### Finding a crystal with a given elastic constant C13 among crystals that contain gallium

Below, 10 crystals that contain gallium are examined one at a time until one has an elastic constant C13 within 1 GPa of 39 GPa. Each elastic constant C13 is calculated with MACE-MPA-0 in MACE.

The table below lists the mean nearest-neighbour distance of each candidate, taken from earlier calculations.

```
candidate	mean nearest-neighbour distance (Å)
Ga5P4N (R3m)	2.2559
Al2Ga5As5P2 (R3m)	2.4396
GaAgSe2 (I-42d)	2.5162
Al2GaIn3Sb6 (P-4m2)	2.7389
GaInAs2 (P-4m2)	2.5774
Ga2InBiO6 (P-3m1)	2.0338
GaIn2AsP2 (I-4m2)	2.5216
AlGa4Sb5 (I-4)	2.6816
Al2Ga3SbP4 (R3m)	2.3967
YGaO3 (R3c)	2.0253
```

Earlier results for crystals that contain gallium show that those with a larger mean nearest-neighbour distance mostly have a lower elastic constant C13. This guides the choice of the next candidate.

We start with Ga5P4N. Its elastic constant C13 is 48 GPa. Since the result exceeds the target, the next choice is Al2Ga5As5P2, whose mean nearest-neighbour distance of 2.4396 Å is larger. It yields 43 GPa. From a linear estimate based on the last two results, the target should lie at a mean nearest-neighbour distance of roughly 2.5866 Å. We take GaInAs2, whose mean nearest-neighbour distance of 2.5774 Å is nearest, and get 47 GPa. The rule of thumb fails for GaInAs2, whose result lies further from the target. So the mean nearest-neighbour distance is not the only thing that counts. We continue the search. Since the result exceeds the target, the next choice is AlGa4Sb5, whose mean nearest-neighbour distance of 2.6816 Å is larger. It yields 40 GPa. The search therefore ends with this crystal.